Among 9 crystals of space group P-6m2 that contain oxygen, a crystal with a band gap of 1.051 eV (tolerance 0.050 eV) is sought. Each candidate is calculated separately with PBE in SIESTA 5.4.2. For each candidate, the formation energy from earlier calculations is as follows.

```
candidate  formation energy (eV/atom)
Li2SeO                        -0.9860
K2SeO                         -0.9859
Al2CuAuO4                     -1.9573
LuYSc2O6                      -3.6051
MgZnO2                        -2.0604
Na2SeO                        -0.8722
ZnSnO2                        -0.9357
CsLuMn2O6                     -1.8974
Nb3GeS4O                      -0.5500
```

For crystals of space group P-6m2 that contain oxygen, earlier results indicate that formation energy and band gap mostly move in opposite directions: a higher formation energy goes with a smaller band gap. This relation is used to select candidates.

For ZnSnO2, the first crystal calculated, the band gap comes out as 0.000 eV. The value is too low. Al2CuAuO4, with its lower formation energy of -1.9573 eV/atom, is calculated next and yields 1.043 eV. This is the crystal that was looked for. No further candidates are examined.